# Searching over pressure for a target lattice parameter c in Ge7Sn (Cm)

Our question: at what pressure does the lattice parameter c of Ge7Sn (Cm) reach 7.1157 Å, within 0.0030 Å? We answer it with GFN1-xTB calculations in tblite. We can only run the calculation at a fixed set of settings. These are 0, 0.5, 1 and 2 GPa.

First try: 0 GPa. This gives 7.1809 Å. So far the value is too high. Since pressure usually shortens the lattice parameters, the search moves to 1 GPa. That run gives 7.1473 Å. From a straight line through the last two results, we expect the target near 1.94 GPa. The nearest setting on offer is 2 GPa. There we get 7.1162 Å. This is within the tolerance, and the search ends. In total we made three runs.